Target: a mean nearest-neighbour distance of 2.343 Å, within 0.040 Å. Candidates: 10 crystals that contain calcium. Method: PBE+D3(BJ) in VASP, one candidate at a time. The table lists the mean atomic mass of each candidate. These values are already known.

| candidate | structure | mean atomic mass (u) |
|---|---|---|
| CaBr2 | Pnnm | 66.6 |
| CaTiCl2O2 | Pmm2 | 31.8 |
| CaC2 | I4/mmm | 21.4 |
| CaZnSn2O4 | P4mm | 50.9 |
| CaCdF4 | Pmmn | 38.1 |
| Ca3AsPO8 | R3m | 27.2 |
| Sr2CaCu2Bi2O8 | I4/mmm | 59.2 |
| K2CaH2Cl2 | P4/mmm | 27.3 |
| CaBr2 | CdI2 type | 66.6 |
| Ca3TaBiO7 | I4mm | 51.8 |

Among crystals that contain calcium, a higher mean atomic mass mostly goes with a larger mean nearest-neighbour distance. Earlier results show this, and the search uses it.

1. We start with CaBr2 (Pnnm). It gives 2.880 Å.
2. Too high. We pick a candidate with a lower mean atomic mass, CaCdF4 (38.1 u). The result is 2.363 Å.

This crystal meets the target of 2.343 Å. The search ends here.